### Finding the biaxial strain in the (001) plane that gives Na4SeS (P4/mmm) a target band gap

We search for the biaxial strain in the (001) plane at which the band gap of Na4SeS (P4/mmm) reaches 2.320 eV within 0.004 eV, computing each run with AM05 in ABINIT. A relaxation with PBEsol precedes these calculations and fixes the structures. The setup permits runs at -2, -1, 0, +1 and +2 %. No intermediate or further settings enter the calculation.

Starting at 0 %, we find 2.313 eV.

This is too low, and one run does not show which way to go, so we make a second run at -1 %. It gives 2.331 eV. No setting meets the tolerance. The results for -1 % and 0 %, which are neighbours, bracket the target of 2.320 eV. We report 0 %, with 2.313 eV, as the closest, and linear interpolation places the target near -0.4 %.